We look for the biaxial strain in the (010) plane that brings the density of MnBiS3 (C2/m) to 5.480 g/cm³, with a tolerance of 0.007 g/cm³. Each run uses rev-vdW-DF2 in VASP. For this task, you pick your runs from 0, +0.75, +1.5 and +2.25 % and from nothing else.

At 0 %, the first calculation yields 5.525 g/cm³.

So far the result is too high. We know that stretching a crystal usually lowers its density. This tells us which side to search, and the next run uses +0.75 %, which gives 5.476 g/cm³. The value is within the tolerance, and the search ends after two runs.